We look among 11 films that contain oxygen for one with a band gap of 2.540 eV, within 0.100 eV. Each candidate is calculated separately with PBEsol in VASP.

Before starting, it helps to collect what earlier calculations tell us about the mean nearest-neighbour distance of each candidate:

```
candidate,crystal structure,film,mean nearest-neighbour distance (Å)
SrCuO2(001),Cmcm,5.9 Å,2.02
YCuO2(11-20),R-3m,7.0 Å,1.89
TiO2(001),C2/m,12.5 Å,1.85
NbPO5(100),P4/nmm,12.9 Å,1.61
SnO2(110),rutile,16.8 Å,2.04
LiGaO2(001),P4_12_12,4.8 Å,1.82
SiO2(100),Pna2_1,5.1 Å,1.62
InAuO2(10-10),R-3m,3.8 Å,2.01
NaAgO2(100),C2/m,5.6 Å,2.09
AgO(001),I4_1/a,9.2 Å,2.09
Ga2O3(100),C2/m,6.0 Å,1.87
```

Previous results for films that contain oxygen indicate that the band gap is mostly smaller when the mean nearest-neighbour distance is larger. That helps us choose among the candidates.

The first candidate is Ga2O3(100), and its band gap comes out as 2.223 eV. As the value falls short of the target, the next candidate is chosen with a smaller mean nearest-neighbour distance. This is TiO2(001) (1.85 Å), which yields 2.514 eV. We have found the crystal we were looking for, after two runs.